Search over biaxial strain in the (11-20) plane for the volume per atom of ZnNiSn2 (P-3m1)

Calculations with PET-OMat-S in UPET were used to find the biaxial strain in the (11-20) plane at which the volume per atom of ZnNiSn2 (P-3m1) came to 19.550 Å³, to within 0.020 Å³. Runs were available for -1.5, -1, -0.5 and 0 %, and only for these.

The first run, at 0 %, gave 19.719 Å³.

The result up to this point was too high, and stretching a crystal usually gives it more volume. The search accordingly moved to −1 %, where the value was 19.508 Å³.

At −0.5 %, between −1 % and 0 %, where the target had been bracketed, the result was 19.612 Å³.

No setting met the tolerance. The target of 19.550 Å³ lay between the results for the neighbouring settings −1 % and −0.5 %, but neither was close enough. The closest was −1 %, with 19.508 Å³, and a straight line between the two results reached the target at about −0.80 %.